### The effective hole mass across crystals that contain zirconium and the search for a chosen value

Which of 12 crystals that contain zirconium reaches an effective hole mass of 1.523 mₑ, within 0.100 mₑ? To answer this, the effective hole mass is calculated with r2SCAN in the unnamed code, one candidate after another. Structural relaxation had been performed earlier with PBE, and the resulting crystal structures were used as they were.

The minimum direct gap of each candidate, known from earlier calculations, is listed in the following table.

\begin{tabular}{lrr}
\hline
candidate & structure & minimum direct gap (eV) \\
\hline
Sr2ZrTiO6 & P4/mmm & 2.514 \\
Sr2ZrSnO6 & P4/mmm & 3.453 \\
ZrTi2Pb3O9 & P4mm & 3.248 \\
ZrHfGe2O8 & Cm & 4.337 \\
Ba2ZrSnO6 & P4/mmm & 2.992 \\
ZrHfSiGeO8 & Cm & 4.305 \\
Sr2ZrHfO6 & I4/m & 4.445 \\
Zr2HfSiO8 & Cmmm & 3.019 \\
Zr2HfGeS8 & Pmm2 & 0.422 \\
Zr3Sn3N8 & Imm2 & 1.286 \\
ZrTiPb2O6 & P4mm & 3.344 \\
ZrTiN2O & Cc & 2.148 \\
\hline
\end{tabular}

Earlier results for crystals that contain zirconium show that those with a larger minimum direct gap mostly have a larger effective hole mass, and this trend guides the choice of candidates.

The first crystal calculated is ZrHfGe2O8, which gives 3.405 mₑ. The result lies above the target, so the next candidate should have a smaller minimum direct gap. This is Sr2ZrTiO6, whose minimum direct gap is 2.514 eV, and it yields 1.399 mₑ. A linear estimate from the two latest results gives a minimum direct gap of about 2.627 eV for the target, and Ba2ZrSnO6, which at 2.992 eV comes nearest among the remaining crystals, gives 1.447 mₑ. This crystal is therefore the one that was sought, and the search ends here.